Which of 13 crystals that contain neodymium has an elastic constant C11 of 117.40 GPa within 6.00 GPa? The elastic constant C11 is calculated with PET-OMat-S in UPET, one candidate at a time. Values of formation energy for all candidates, taken from earlier calculations, are as follows.

```
candidate	structure	formation energy (eV/atom)
NdFeS3	cubic perovskite	-0.909
RbNdMgHg	F-43m	0.121
NdFeCuSi3	P-6m2	-0.371
Sr2NdIn	Heusler	0.019
KNdMgHg	F-43m	0.029
LiNdMgHg	F-43m	-0.250
NdMo6Te8	R-3	-0.400
LaNdCrGa6	F-43m	-0.494
NdB6	Pm-3m	-0.469
NdSn2Pb	P4/mmm	-0.452
LiNd2AgSb4	P-4m2	-0.778
NdIrGe3	I4mm	-0.654
Nd2GaAu2Bi	P-6m2	-0.683
```

Earlier results for crystals that contain neodymium show that those with a higher formation energy mostly have a lower elastic constant C11, which guides the choice. The search begins with Sr2NdIn, with an elastic constant C11 of 13.43 GPa. Being too low, the result calls for a lower formation energy. LiNdMgHg, with -0.250 eV/atom, gives 44.43 GPa. From the last two results, a straight line suggests a formation energy of about -0.883 eV/atom. NdFeS3, with -0.909 eV/atom, is nearest among the rest and gives 124.83 GPa. A linear estimate from the last two results places the target at a formation energy of about -0.848 eV/atom. The closest remaining candidate is LiNd2AgSb4, at -0.778 eV/atom, which gives 102.57 GPa. The search stopped without a match. A formation energy between -0.909 eV/atom and -0.778 eV/atom would be expected from the results and the guiding rule, but no candidate left to try falls in that range. The value closest to it was 124.83 GPa, obtained for NdFeS3.